## Finding the biaxial strain in the (001) plane that gives NiPtGe2 (Pmn2_1) a wanted volume per atom

The task: find the biaxial strain in the (001) plane at which NiPtGe2 (Pmn2_1) has a volume per atom of 14.82 Å³, to within 0.01 Å³. Each run is a PBEsol calculation in VASP 6.6.1. The choice is limited to -1, -0.5, 0, +0.5 and +1 %, the only settings at which runs can be made.

The first run, at 0 %, gives 14.76 Å³. So far the result is too low. We know that stretching a crystal usually gives it more volume, so we move to +0.5 % and get 14.82 Å³. This is within the tolerance, so the search stops here.